Here we look for a crystal with a Young's modulus of 62.56 GPa, within 1.00 GPa, among 10 crystals with the spinel structure that contain sulfur. One candidate at a time is calculated with PBEsol using VASP. From earlier calculations we already know the volume per atom of each candidate. The table lists them.

\begin{tabular}{lr}
\hline
candidate & volume per atom (Å³) \\
\hline
Sc2ZnS4 & 20.1 \\
In2NiS4 & 19.9 \\
MgSc2S4 & 21.2 \\
Y2ZnS4 & 22.9 \\
In2CdS4 & 22.8 \\
Lu2CdS4 & 23.5 \\
Lu2HgS4 & 23.6 \\
La2CdS4 & 28.0 \\
Ga2CdS4 & 19.9 \\
Al2CdS4 & 19.2 \\
\hline
\end{tabular}

Among crystals with the spinel structure that contain sulfur, those with a larger volume per atom have mostly shown a lower Young's modulus in earlier results. That rule guides the choice here. First on the list is Al2CdS4, which gives a Young's modulus of 92.10 GPa. Because the result is too high, we choose Lu2HgS4, whose volume per atom of 23.6 Å³ is larger. Its result is 62.98 GPa. Here we have found the crystal we wanted, after two runs.